## Search over biaxial strain in the (100) plane for a given minimum direct gap of ScAl3O6 (Cm)

At which biaxial strain in the (100) plane does the minimum direct gap of ScAl3O6 (Cm) come to 4.15 eV, within 0.01 eV? Calculations with WC in SIESTA are used to answer this. The available settings are limited to 0, +1.2, +2.4 and +3.6 %.

Starting at +2.4 %, the result is 4.26 eV. This is above the target, and one run does not show which direction lowers it, so a second run is made at 0 %. It gives 4.37 eV. Reversing direction, the next run is at +3.6 % and yields 4.15 eV. The value falls inside the tolerance, which ends the search.

The table below lists all runs described above in the order they were performed.

```
strain (%)  minimum direct gap (eV)
2.4                            4.26
0                              4.37
3.6                            4.15
```